For SiC (P3m1), I searched for the strain along [1-100] under uniaxial stress that gives a uniaxial stress of -6.10 GPa, within 0.60 GPa. The runs used EDIP in LAMMPS 22 Jul 2025. The runs are limited to -1.6, -0.8, +0.8 and +1.6 %.

At +1.6 %, the first result is 5.98 GPa. The current value is too high. The relevant fact here is that more stretching needs more tensile stress. Following it, the next setting is -0.8 %. That run gives -3.11 GPa.

A linear estimate through the last two runs points to about -1.59 %. -1.6 % is the nearest setting available, and it gives -6.27 GPa. That is close enough to the target of -6.10 GPa, and I stopped there.